The task is to find, among 10 crystals of space group Fddd, a crystal with a band gap of 1.3 eV, within 0.2 eV. We calculate the band gap for one candidate after another, with PBE in CP2K 2026.2. The crystal structures used here had been relaxed beforehand with PBEsol. We already know the mean atomic mass of each crystal, and the table gives these values.

| candidate | mean atomic mass (u) |
|---|---|
| Na2SO4 | 20.29 |
| Ag2SO4 | 44.54 |
| Rb2Pd3Se4 | 89.56 |
| HfSi2 | 78.22 |
| ZrGe2 | 78.83 |
| Cs2NbCuSe4 | 92.27 |
| HfGe2 | 107.92 |
| Li2SO4 | 15.71 |
| TaGe2 | 108.74 |
| TiGe2 | 64.38 |

For crystals of space group Fddd, earlier results suggest a simple trend: the mean atomic mass and the band gap tend to move in opposite directions, so a higher mean atomic mass mostly means a smaller band gap. We let this trend guide the search.

1. Our starting candidate is ZrGe2. Its band gap turns out to be 0.0 eV.
2. This is too low, so we turn to a crystal with a lower mean atomic mass: TiGe2, whose mean atomic mass is 64.38 u. It gives 0.0 eV.
3. The result is below the target. We therefore choose a candidate with a lower mean atomic mass, namely Ag2SO4 at 44.54 u, and obtain 1.2 eV.

With this, the target of 1.3 eV is met, and the search among the crystals ends.